We vary the strain along [001] under uniaxial stress for ZrHf3O8 (I-42m). The goal is a minimum direct gap of 4.13 eV, within 0.01 eV. The calculations use PW91 in SIESTA. Structure relaxation was done separately, with PBEsol. Only a fixed set of settings is available. These are -3, -2, -1 and 0 %.

The first run is at 0 %. It gives 4.43 eV.

The first run sits at one end of the available settings. Its value is too high. Settings on one side remain to be tried. Next comes −1 %, with a result of 4.37 eV.

The step went in the right direction. It was not large enough. At −2 % we get 4.28 eV.

A linear estimate from the last two runs points to about −3.7 %. We take the nearest setting, −3 %. The result is 4.13 eV.

The tolerance is met. The search took four runs in total.